# Setting the mean nearest-neighbour distance of BeTe (zinc blende) by strain along [111] under uniaxial stress

At what strain along [111] under uniaxial stress does the mean nearest-neighbour distance of BeTe (zinc blende) reach 2.4306 Å, within 0.0009 Å? We answer this with PBEsol calculations in Quantum ESPRESSO. Only -2, -1, 0, +1 and +2 % can be used as settings for the runs.

The first run, at 0 %, gives 2.4281 Å. So far the result is too low, and stretching a crystal usually moves its atoms apart. That points to +2 %, which gives 2.4325 Å. Drawing a straight line through the last two results suggests about +1.1 %. The nearest setting we can use is +1 %, giving 2.4303 Å. Close enough to 2.4306 Å, so the search is complete.

Every run mentioned above appears in the table that follows, listed in order of calculation.

```
strain (%)  mean nearest-neighbour distance (Å)
0                                        2.4281
2                                        2.4325
1                                        2.4303
```